The question here is at which share of As replaced by P the density of InAs (zinc blende) reaches 5.38 g/cm³, within 0.04 g/cm³. We answer it with LDA calculations in GPAW. The available settings for this search are 0, 25, 50, 75 and 100 %, so the answer has to be taken from these alone.

We begin at 100 %, which yields 4.92 g/cm³.

The starting setting was at one end of the range, and the value it produced is too low. This leaves only settings on one side to try. We therefore continue with 75 %, which yields 5.16 g/cm³.

Drawing a straight line through the two most recent points gives roughly 52 % for the target. The closest setting we can use is 50 %, and it yields 5.39 g/cm³.

This is within the tolerance of the target, so the search ends here.

For reference, every run from the preceding steps is collected here in chronological order.

```
share replaced (%),density (g/cm³)
100,4.92
75,5.16
50,5.39
```